**Finding the pressure that gives Si2GeSnO8 (Pm) a chosen density**

At what pressure does the density of Si2GeSnO8 (Pm) reach 5.50 g/cm³, within 0.01 g/cm³? We answer this with calculations using PBE in Quantum ESPRESSO. Only the following settings are available for runs: 0, 2.5, 5 and 7.5 GPa.

At 0 GPa, the starting point, the result is 5.45 g/cm³. At this stage the value is too low. Physics helps with the next step: pressure raises the density. We therefore choose 2.5 GPa, which gives 5.51 g/cm³.

Since this is within the tolerance, the search is finished after two runs. For the exact value of 5.50 g/cm³, interpolation between the runs gives a setting of about 2.08 GPa.